# Selection among crystals that contain antimony by density

A crystal is sought among 14 crystals that contain antimony whose density lies within 0.100 g/cm³ of 4.169 g/cm³. The candidates are calculated in turn with PBE, run in VASP.

The following table gives the known mean atomic mass of every candidate.

```
candidate,mean atomic mass (u)
SiSb (zinc blende),74.9
InSb (P1),118.3
Pr2SbSe2 (P-3m1),112.3
CaSb (P6/mmm),80.9
Ge2Sb3Se (I4/mmm),98.3
Ag3Sb2 (R-3m),113.4
Sb3S2 (Pm-3m),85.9
In2BiSb (R3m),140.1
SiSbSe (P6_3mc),76.3
In4Sb (Pm-3m),116.2
Si3Sb2Te (P3m1),75.9
Ag3Sb2 (P4/mmm),113.4
SiSb (P-3m1),74.9
Sb3Se (Pm-3n),111.1
```

Among crystals that contain antimony, earlier results show a common trend: the higher the mean atomic mass, the higher the density, in most cases. This trend directs the search.

We start with Sb3Se, which gives 7.018 g/cm³. Since the value exceeds the target, we turn to a crystal with a lower mean atomic mass, SiSb (zinc blende) (74.9 u). Its result is 4.217 g/cm³. The search ends here after two runs: this crystal meets the target.